The question is which of 12 crystals of three elements has a maximum zone-centre phonon frequency without LO shift of 1138.2 cm⁻¹, within 20.0 cm⁻¹. The maximum zone-centre phonon frequency without LO shift is calculated for one candidate at a time with r2SCAN in the unnamed code.

Earlier calculations provide the mean nearest-neighbour distance for all candidates, listed here.

| candidate | mean nearest-neighbour distance (Å) |
|---|---|
| TlAgTe (P-6m2) | 3.04 |
| AlCuS2 (I-42d) | 2.27 |
| HfTaN2 (P-6m2) | 2.22 |
| Mg4BeSe5 (I-4) | 2.41 |
| Na3TaSe4 (I-43m) | 2.65 |
| SrMgSi (P-6m2) | 2.92 |
| InPd2Sn (P4/mmm) | 2.84 |
| YTaC2 (R-3m) | 2.31 |
| K2TiF6 (P-3m1) | 2.08 |
| Nb2CuRu (P4/mmm) | 2.72 |
| Ru2WMo (P4/mmm) | 2.73 |
| ThP2C (R-3m) | 2.00 |

The choice is guided by earlier results for crystals of three elements. In these, crystals with a larger mean nearest-neighbour distance mostly have a lower maximum zone-centre phonon frequency without LO shift. Ru2WMo is calculated first and gives 215.6 cm⁻¹. Since the value is too low, a smaller mean nearest-neighbour distance is needed. ThP2C has 2.00 Å and gives 1131.9 cm⁻¹. With this, the crystal that meets the target of 1138.2 cm⁻¹ is found, and the search ends.